Selection of crystals that contain iron by density

Which of 11 crystals that contain iron has a density of 6.8 g/cm³, within 0.3 g/cm³? The density is calculated for one candidate at a time with PBE in the unnamed plane-wave code.

Each candidate's mean atomic mass, known in advance, is given below.

```
candidate     structure  mean atomic mass (u)
NaFe2S4            P2/m                 37.56
FeNiPt               Cm                103.21
RbKFe4As4          Cmmm                 64.76
FeSnBi2O6            Cm                 68.85
Mn3Fe2CoPt2        C2/m                 90.70
FeO                R-3m                 35.92
Fe4Ni              I4/m                 56.41
MnFePd             I4mm                 72.40
Li2MnFeAs2O8     Pmc2_1                 28.75
HfZnFe2O6            R3                 45.16
FeCoSi4            Imma                 37.85
```

Candidates are selected according to a trend among crystals that contain iron: earlier results show that a higher mean atomic mass mostly goes with a higher density.

1. The first calculation, of FeCoSi4, yields 4.9 g/cm³.
2. Too low, so the search turns to a higher mean atomic mass, choosing Fe4Ni (56.41 u), which gives 8.0 g/cm³.
3. From the last two results, a linear estimate gives a mean atomic mass of about 49.23 u. The closest candidate left is HfZnFe2O6 (45.16 u), which gives 6.8 g/cm³.

This crystal meets the criterion, and the search concludes after three runs.